To find the pressure at which LaLuO3 (R-3c) has a lattice parameter a of 5.8886 Å within 0.0060 Å, runs at several settings are calculated with PBEsol in VASP. Calculations are available only at 0, 4, 8, 12 and 16 GPa.

A first run at 0 GPa yields 5.9395 Å. The value found up to this point is too high. Pressure usually shortens the lattice parameters, so the search moves to 4 GPa, where the result is 5.9038 Å. The last step helped but fell short, so 8 GPa, further on, comes next. It yields 5.8720 Å. Since 4 GPa and 8 GPa are neighbouring settings whose results bracket the target of 5.8886 Å, and neither is within the tolerance, no setting fits. The best available is 4 GPa, giving 5.9038 Å. Joining the two results by a straight line suggests about 5.9 GPa.